Share of Al replaced by Ga as a control parameter for the Young's modulus of AlAs (rock salt)

The aim was to identify the share of Al replaced by Ga at which AlAs (rock salt) has a Young's modulus of 107.60 GPa, within 2.00 GPa. To this end, PET-MAD-S 1.6 calculations were carried out with UPET. Runs can be performed only at the settings 0, 25, 50, 75 and 100 %, and no intermediate values are accessible.

The first calculation, performed at 100 %, yielded 92.79 GPa.

The first run was performed at an end of the range of settings and fell short of the target. The remaining candidates therefore lay on one side only, and the calculation was repeated with 50 %, giving 107.03 GPa.

The deviation from the target of 107.60 GPa is smaller than the tolerance, and the search was stopped at this point.